### Strain along [110] under uniaxial stress as a handle on the transverse strain of CoSi2 (fluorite)

I looked for the strain along [110] under uniaxial stress that brings the transverse strain of CoSi2 (fluorite) to 1.127 %, within 0.100 %, using LDA in the unnamed code. We can only run at -3, -1.5, +1.5 and +3 %, which means the closest match among those is the best we can report.

Starting at +3 %, the result is -0.862 %. The current value is too low, and a crystal that is stretched in one direction usually shrinks across it. That makes -1.5 % the sensible next step. It gave 0.537 %. Going by a straight line through the previous two points, the target should be near -3.4 %. At -3 %, the nearest setting on offer, the result is 1.122 %. That meets the target: -3 % gives 1.122 %, against 1.127 %, after three runs.

Below is the full list of runs, in the same order as they were carried out.

```
strain (%)	transverse strain (%)
3	-0.862
-1.5	0.537
-3	1.122
```